Finding the thickness of a film with (0001) faces that gives Cu (P6_3/mmc) the wanted mean nearest-neighbour distance

Let's find which thickness of a film with (0001) faces brings the mean nearest-neighbour distance of Cu (P6_3/mmc) to 2.509 Å, within 0.001 Å. The calculations use PBEsol in SIESTA. We can only run the calculation at a fixed set of settings, namely 6.2, 10.4, 14.5 and 18.7 Å.

So first we try 10.4 Å. That gives 2.504 Å. That's too low, but one run doesn't tell us which way to go, so we try 14.5 Å next. It gives 2.505 Å. That went the right way without reaching the target. Going further, to 18.7 Å, gives 2.508 Å. So the answer is 18.7 Å, where the result is 2.508 Å. It took three runs to get there.